Which of 15 crystals that contain manganese has a maximum lasting d-shell moment of 4.68 μB, within 0.10 μB? To answer this, PBEsol+DMFT calculations are run in w2dynamics 1.1.5 on the bands of Quantum ESPRESSO 7.5 on one candidate after another. All structures entering these calculations had previously been relaxed with PBEsol. The DMFT results are for the paramagnetic state at 600 K. For each candidate, the maximum instantaneous d-shell moment is already known from earlier calculations. These values are listed below.

| candidate | structure | max. instantaneous moment of a d shell (μB) |
|---|---|---|
| Mn3Ge | Pm-3n | 2.22 |
| Mn5CoSn6 | Immm | 2.85 |
| Mn3Ni7PdPt | Pmmm | 3.74 |
| MnGe2 | I4/mcm | 2.19 |
| MnCo5Pt2 | I4/mmm | 3.54 |
| MnFe6Ge | P4/mmm | 2.89 |
| MnCN2 | P-6m2 | 4.76 |
| Mn4GaCo2Si | P-4m2 | 3.07 |
| KMnSb | P4/nmm | 4.70 |
| Mn3Ga | P6_3/mmc | 2.41 |
| Mn4Co3Pt | P4/mmm | 3.69 |
| Mn3CdGe2 | P6/mmm | 2.86 |
| Mn2Ir7 | P-31m | 2.66 |
| MnFeB | P4/mbm | 2.03 |
| Mn2AlCo | F-43m | 2.85 |

Earlier results for crystals that contain manganese indicate that a larger maximum instantaneous d-shell moment mostly goes together with a larger maximum lasting d-shell moment. The choice of candidates was based on this.

1. The first calculation is made for Mn4GaCo2Si and gives 2.72 μB.
2. As this is below the target, the next candidate is MnCN2, whose maximum instantaneous d-shell moment of 4.76 μB is larger. Its calculation yields 4.73 μB.

With this result the search is complete: this crystal is the one that was looked for, and it took two runs to find it.